We determine the biaxial strain in the (0001) plane at which the volume per atom of ZnS (P3m1) reaches 19.260 Å³ within 0.050 Å³, using r2SCAN calculations in VASP. Within this study, simulations are restricted to -3.6, -2.4, -1.2 and 0 %.

Initially, at 0 %, the value is 19.553 Å³. Because stretching a crystal usually gives it more volume, a result that is too high points to -1.2 % as the next setting. This run gives 19.227 Å³. This value is within the tolerance, and the search stops here after two runs. By interpolation, a value of exactly 19.260 Å³ lies at about -1.08 %.